Among 8 crystals that contain tellurium, the task is to find a crystal whose elastic constant C11 is 86.8 GPa to within 2.0 GPa. The elastic constant C11 is calculated with optPBE-vdW, in VASP, candidate by candidate. Below is the volume per atom of each candidate, taken from earlier calculations.

| candidate | structure | volume per atom (Å³) |
|---|---|---|
| ZnBeTe2 | P3m1 | 26.438 |
| Sc2TeSe2 | R3m | 26.738 |
| Zn2AlAuTe4 | I-42m | 30.600 |
| SiSbTe3 | R-3 | 34.113 |
| NaAlTe2 | I-42d | 34.542 |
| Zn2AlAgTe4 | I-42m | 30.876 |
| AlAuTe2 | I-42d | 31.254 |
| NaZn2AlTe4 | I-42m | 32.428 |

Earlier results for crystals that contain tellurium show that those with a larger volume per atom mostly have a lower elastic constant C11, which guides the choice.

Starting with NaAlTe2, the calculated elastic constant C11 is 45.4 GPa. Too low, so the search moves to a smaller volume per atom and takes Sc2TeSe2, with 26.738 Å³. The result is 85.7 GPa. The search ends with this crystal, which meets the target after two runs.